We want to find the biaxial strain in the (001) plane at which AlGaPN (Pmm2) has a density of 3.99 g/cm³, give or take 0.01 g/cm³. To get there, we run LDA in SIESTA. Keep in mind that the choices are -2, -1, 0, +1 and +2 %. We can't do a run at any other setting.

First try: 0 %, which gives 3.96 g/cm³. We know that stretching a crystal usually lowers its density. With the current value too low, the sensible next step is -2 %, and that gives 4.03 g/cm³.

A straight line through the last two runs hits the target at about -0.9 %. The nearest setting we can use is -1 %, which gives 3.99 g/cm³. This result meets the target within the tolerance, and with three runs made, we're finished.

Here are all the runs from above, in the order we did them.

```
strain (%),density (g/cm³)
0,3.96
-2,4.03
-1,3.99
```